# A screen of crystals of space group Pmm2 that contain nitrogen for a chosen minimum optical phonon frequency

Target: a minimum optical phonon frequency of 70.52 cm⁻¹, within 4.00 cm⁻¹, from a pool of 10 crystals of space group Pmm2 that contain nitrogen. Each run covers one candidate, using MACE-MPA-0 in MACE.

From earlier calculations, the bulk modulus of every candidate is already known:

```
candidate  bulk modulus (GPa)
TiNbN2                 330.81
ZrHf2CrN4              237.08
VMoN2                  338.57
ZrTiCr2N4              210.07
TaMoN2                 418.02
WMoN2                  439.13
NbMoN2                 392.87
TiMoN2                 376.95
GaIn5N6                119.00
TaW3C2N2               335.44
```

Among crystals of space group Pmm2 that contain nitrogen, a higher bulk modulus has mostly gone with a higher minimum optical phonon frequency in earlier results, and the search uses this as a guide.

A first run on VMoN2 yields 170.22 cm⁻¹. Above target, so we choose a lower bulk modulus. GaIn5N6 (119.00 GPa) gives 62.97 cm⁻¹. With the result too low, we turn to ZrTiCr2N4, which has a higher bulk modulus (210.07 GPa). Result: 71.97 cm⁻¹. This crystal is the one sought, so the search ends after three runs.